We want to find the pressure at which the density of SiS2 (CdI2 type) comes to 3.191 g/cm³, to within 0.020 g/cm³, using LDA calculations in ABINIT. The setup allows runs at 0, 2, 4 and 8 GPa only, and nothing in between.

Our first calculation was done at 0 GPa. It gives 2.923 g/cm³. Our current value was too low. Physics helps here: pressure raises the density. That fixes the side of the next setting, 2 GPa, and the run there gave 3.082 g/cm³. From a linear estimate through the last two points, the target lies near 3.4 GPa. We ran the closest available setting, 4 GPa, and obtained 3.189 g/cm³. That meets the target of 3.191 g/cm³ within the tolerance, which ends the search after three runs.